**Search among oxygen-doped crystals for a given substitution energy**

Using MACE-MPA-0+D3(BJ) in MACE, the substitution energy is calculated for candidates from 10 oxygen-doped crystals in turn until one lies within 0.06 eV of −3.39 eV. The table lists the distance to the site's neighbours of each candidate, taken from earlier calculations.

```
candidate	crystal structure	defect	mean distance to neighbours (Å)
Si2SnN4	Cc	O-doped, cell of 28 atoms	1.8007
GaIn2N3	P6_3mc	O-doped, cell of 36 atoms	2.1605
Y3AlN4	R-3m	O-doped, cell of 32 atoms	2.4204
Ca2NCl	R-3m	O-doped, cell of 28 atoms	2.4427
Al2GaN3	I4/mmm	O-doped, cell of 30 atoms	2.1281
Si3Ge3N8	Cc	O-doped, cell of 28 atoms	1.8639
ScInN2	R-3m	O-doped, +1.2% biaxial strain in the (0001) plane, cell of 28 atoms	2.3532
In3P2N	Pm	O-doped, cell of 24 atoms	2.3212
GaN	zinc blende	O-doped, cell of 32 atoms	2.0494
GaInN2	P3m1	O-doped, +1% biaxial strain in the (0001) plane, cell of 36 atoms	2.1477
```

The candidates are oxygen-doped crystals. For such oxygen-doped crystals, earlier results link a larger distance to the site's neighbours with a lower substitution energy in most cases. The choice relies on this link.

The search starts with O-doped GaN, which gives −1.88 eV. To bring the value down, O-doped Ca2NCl is calculated next, with a larger distance to the site's neighbours of 2.4427 Å. It yields −3.41 eV. The result matches the target of −3.39 eV within the tolerance, so this crystal is the one sought.